This report tracks a search for the share of S replaced by Se that brings the density of NiCuS2 (P3m1) to 5.364 g/cm³ within 0.070 g/cm³, using PBEsol in the unnamed plane-wave code. At present, runs can be done only at 0, 16.7, 50, 83.3 and 100 %.

At 0 %, the first run gives 5.082 g/cm³.

Since the first run, at an extreme setting, came out too low, settings on only one side are left. Next: 50 %, giving 5.834 g/cm³.

A straight line through the last two runs reaches the target at about 19 %. The nearest available setting, 16.7 %, gives 5.342 g/cm³.

The run at 16.7 % gives 5.342 g/cm³, which meets the target. The search ends after three runs.